### Matching a wanted minimum direct gap in BaO2 (I4/mmm) by changing the strain along [001] under uniaxial stress

For BaO2 (I4/mmm), I look for the strain along [001] under uniaxial stress at which the minimum direct gap comes to 3.805 eV, within 0.004 eV, using HSE06 in Quantum ESPRESSO 7.5. These values use structures that I first relax with r2SCAN. The available runs cover -0.75, 0, +0.75 and +1.5 %, with nothing in between.

At 0 %, the first run comes out at 3.747 eV. The value is too low. With only one run I cannot tell the direction, so I try -0.75 % next and get 3.718 eV.

Drawing a straight line through the last two results, I expect the target near +1.50 %. I run the nearest available setting, +1.5 %, and get 3.805 eV. With 3.805 eV at +1.5 %, the target is met after three runs.